Using MACE-MPA-0 in MACE 0.3.16, I searched for the biaxial strain in the (0001) plane at which the volume per atom of AlBSb2 (R3m) equals 23.578 Å³, within a tolerance of 0.030 Å³. The calculations can only be carried out at -1, -0.5, 0, +0.5 and +1 %, so the answer is limited to these settings.

I began at 0 %, which gave 23.876 Å³. With the result too high, I relied on the fact that stretching a crystal usually gives it more volume. That points towards −0.5 %, which gave 23.733 Å³.

Drawing a straight line through the last two results, one arrives at about −1.04 %. The closest setting available is −1 %, and it gave 23.591 Å³. As this is within the tolerance, no further runs were needed. The search took three runs in total.